For SiSn3O8 (Immm), the biaxial strain in the (001) plane is varied until the effective hole mass is 1.447 mₑ within 0.005 mₑ. Each run is a revPBE calculation in GPAW 26.7.0. The crystal structures had been relaxed with PBEsol before these calculations. The settings open to us are limited to 0, +0.75, +1.5 and +2.25 %.

Run one is at +0.75 % and gives 1.457 mₑ. The value is above the target. A single run says nothing about direction, so +1.5 % is tried as well and gives 1.484 mₑ. Wrong direction. Going to the other side, to 0 %, gives 1.434 mₑ. Neither 0 % nor +0.75 % is within the tolerance, although 1.447 mₑ falls between their results and no available setting lies between them. Best: +0.75 %, 1.457 mₑ. Interpolating linearly gives about +0.42 %.